### A crystal with the target elastic constant C33 among crystals of space group R-3m that contain carbon

Among 12 crystals of space group R-3m that contain carbon, I searched for one whose elastic constant C33 equals 116.93 GPa to within 10.00 GPa, using PET-OMAD-S calculations in UPET 0.3.1, one candidate at a time. From earlier calculations, I have the following values of volume per atom for the candidates.

| candidate | volume per atom (Å³) |
|---|---|
| In2TeC | 19.90 |
| Nb4VC5 | 10.57 |
| Ta2SiC | 13.74 |
| ZnB12C2 | 7.71 |
| MgCN2 | 10.84 |
| V2SiC | 11.20 |
| Zr5Al2C3 | 16.14 |
| TaW2C | 13.87 |
| Nb2SiC | 13.89 |
| HfTaC2 | 11.50 |
| Nb5C2N3 | 10.77 |
| Hf4TaC5 | 11.94 |

For crystals of space group R-3m that contain carbon, earlier calculations show that the elastic constant C33 mostly falls as the volume per atom rises: a larger volume per atom usually comes with a lower elastic constant C33. This guided my choice.

1. For the first candidate, ZnB12C2, the calculation gives 649.71 GPa.
2. Because this is too high, I picked In2TeC next, with a larger volume per atom (19.90 Å³). The calculation yields 122.32 GPa.

This crystal is therefore the one I was looking for.